The question is which of 15 crystals that contain niobium has a formation energy of -1.831 eV/atom, within 0.100 eV/atom. The formation energy is calculated with r2SCAN in VASP 6.6.1, for one candidate at a time.

The table below lists the mean nearest-neighbour distance of each candidate. These values come from earlier calculations.

```
candidate      structure  mean nearest-neighbour distance (Å)
Na3Ta2NbB2O12       Amm2                                1.819
Ta2NbN3               P3                                2.085
Nb2Co2SiGe         P-4m2                                2.434
Ta3Nb3W2            Pmmm                                2.818
Ta5NbC3               Cm                                2.191
Nb6AlIn             Pm-3                                2.625
Nb6PbS16            Amm2                                2.377
Ti5NbN6            P-3m1                                2.124
NbW2MoSi8           P2/m                                2.618
NbPt           CsCl type                                2.800
ZrHfNb2O8             Cm                                2.011
TaNb2AlCN3          Pmm2                                2.127
NbB2                R-3m                                1.962
Ca2NbBiO6           Amm2                                2.004
Ti9Nb              P-6m2                                2.867
```

The choice is guided by earlier results. For crystals that contain niobium, those with a larger mean nearest-neighbour distance mostly show a higher formation energy. The search begins with Nb6PbS16, which gives -0.790 eV/atom. The result is too high. The next candidate is ZrHfNb2O8, with a smaller mean nearest-neighbour distance of 2.011 Å. It gives -3.274 eV/atom. A straight line through the last two results puts the target at a mean nearest-neighbour distance of about 2.224 Å. Of the candidates left, Ta5NbC3 comes nearest, at 2.191 Å. It gives -0.706 eV/atom. On a straight line through the last two points, the target lies at a mean nearest-neighbour distance of about 2.112 Å. Ti5NbN6, with 2.124 Å, is nearest among those left. Its result is -1.844 eV/atom. This crystal is the one sought. The search took four runs.